# Screening crystals of space group Cm by formation energy

Goal: among 14 crystals of space group Cm, one with a formation energy of −1.6995 eV/atom, within 0.1000 eV/atom. Candidates run one by one with PBEsol in VASP 6.6.1. Earlier calculations give the mean nearest-neighbour distance of each candidate:

| candidate | mean nearest-neighbour distance (Å) |
|---|---|
| Mg2MoSiO7 | 1.7604 |
| Cd3TeSe2 | 2.6642 |
| MgZnSi2GeO8 | 1.7173 |
| Ba3SrCu4O8 | 2.0472 |
| ZrHfPb2Se6 | 2.5890 |
| Mg3Zn3Se2S4 | 2.3855 |
| Al2InBAs4 | 2.2989 |
| Mn3TlAuO8 | 1.9210 |
| Al4In2Sb4AsP | 2.6000 |
| NaAsSe2 | 2.4847 |
| NiPd2Pt2 | 2.6787 |
| Ta2NbPO10 | 1.7769 |
| YScInN3 | 2.2785 |
| Zn2Al5Cu3 | 2.4770 |

The choice is guided by earlier results for crystals of space group Cm: where the mean nearest-neighbour distance is larger, the formation energy is mostly higher. NaAsSe2 first: −0.4895 eV/atom. This is too high, so a crystal with a smaller mean nearest-neighbour distance is taken next: Ba3SrCu4O8, whose mean nearest-neighbour distance is 2.0472 Å. It gives −1.7592 eV/atom. This is the crystal sought, found after two runs.